Using DD-RSH-CAM in VASP 6.6.1, we will search for the biaxial strain in the (0001) plane at which the minimum direct gap of Zr3SeS5 (R3) comes to 2.24 eV, allowing a deviation of 0.01 eV. Before these calculations, the crystal structures had been relaxed with HSE06+D3. Keep in mind that runs can only be done at the following settings: -1, -0.5, 0, +0.5 and +1 %.

Our first try is at 0 %, and it gives 2.29 eV.
Too high so far. One run is not enough to tell the direction, so the next calculation is at −1 %, giving 2.24 eV.
We are now within the tolerance, which ends the search after two runs.